Matching a target minimum direct gap in Al2InN3 (Cc) by varying the biaxial strain in the (010) plane

The minimum direct gap of Al2InN3 (Cc) is to be brought to 2.01 eV, within 0.01 eV. The required biaxial strain in the (010) plane is found by runs with PBEsol, done in ABINIT. Runs are possible only at -1.5, -0.75, 0, +0.75 and +1.5 %.

A first run at 0 % gives 2.04 eV. This result is too high. To find the direction, a second run is needed. At −0.75 %, it gives 2.08 eV. By a linear estimate, about +0.56 % is needed. This is rounded to +0.75 %. There, 2.01 eV is obtained. The tolerance is met, so no further runs are needed.